# Band gap of crystals that contain scandium: selection of a candidate

This section searches 12 crystals that contain scandium for a band gap of 0.5 eV, with a tolerance of 0.1 eV. The band gap of each candidate is computed in turn with the unnamed plane-wave code at the r2SCAN level.

Earlier calculations provide the volume per atom for all candidates, as listed below.

```
candidate	structure	volume per atom (Å³)
ScPS2	C2/c	19.9
YScGaN3	Imm2	12.0
Y3Sc4N7	C2/m	12.8
LuYSc8Ga2N12	C2/m	11.6
Sc3InN4	I4/mmm	11.7
Sc2Ge2B	I4/mmm	19.3
Sc2Pt3Si2	Pbam	16.0
Sc3HfRu8	R3m	16.1
Sc3Al3GaB5N12	P31m	9.5
ScAlO3	Cm	10.7
YScSi2O7	C2	12.2
LaSc2S4I	P4/mmm	30.8
```

Among crystals that contain scandium, a larger volume per atom has mostly gone together with a smaller band gap in earlier results, and the choice was made accordingly. Starting with ScPS2, the calculated band gap is 0.0 eV. Too low a value calls for a smaller volume per atom. The next candidate, Sc2Ge2B with 19.3 Å³, gives 0.0 eV. The result is too low, so a crystal with a smaller volume per atom is chosen next: Sc3HfRu8, with 16.1 Å³. It gives 0.0 eV. Since the value is too low, the next candidate should have a smaller volume per atom. Sc2Pt3Si2 (16.0 Å³) is chosen and gives 0.0 eV. The value is under the target. Next is YScSi2O7, whose volume per atom is smaller, at 12.2 Å³. The result is 5.3 eV. Since the value is too high, the next candidate should have a larger volume per atom. Y3Sc4N7 (12.8 Å³) is chosen and gives 0.4 eV. The result for Y3Sc4N7, 0.4 eV, meets the target of 0.5 eV. In total six runs were needed.